We searched among 13 crystals of three elements for one with an effective electron mass of 0.538 mₑ, within 0.040 mₑ, calculating the effective electron mass of one candidate at a time with LDA in VASP. Before the search, we gathered the minimum direct gap of each candidate from earlier calculations:

```
candidate,structure,minimum direct gap (eV)
TiSi2C3,P3m1,1.1
PbSnS2,R3m,1.5
AlBP2,P-4m2,0.6
Ge5SnN8,R-3m,1.5
ScIn5N6,P31m,0.8
BiSeI,Pnma,1.4
ScBN2,Pna2_1,1.8
Zn3Te2Se,I-4m2,1.0
Ag3AuS2,R32,1.4
KMgSb,P4/nmm,1.3
CsBiO2,P4mm,1.8
AgPN2,I-42d,2.8
MgPbS2,R3m,1.6
```

Among crystals of three elements, earlier results showed that the effective electron mass was mostly larger where the minimum direct gap was larger. The search followed this trend. A first run was made for AlBP2, giving 0.431 mₑ. The last value fell short of the target, so ScIn5N6, with its larger minimum direct gap of 0.8 eV, was calculated next, giving 0.142 mₑ. Contrary to the rule of thumb, the value for ScIn5N6 lay further from the target, which showed that minimum direct gap alone did not decide the outcome. We continued. Since the value was below the target, the search moved to a larger minimum direct gap with Zn3Te2Se, at 1.0 eV, which gave 0.086 mₑ. Against expectation, Zn3Te2Se took the result further from the target. This showed that more than minimum direct gap was involved, and the search continued. Since the value was below the target, the search moved to a larger minimum direct gap with BiSeI, at 1.4 eV, which gave 0.237 mₑ. The last value fell short of the target, so MgPbS2, with its larger minimum direct gap of 1.6 eV, was calculated next, giving 0.513 mₑ. This crystal met the target within the tolerance, and the search ended after five runs.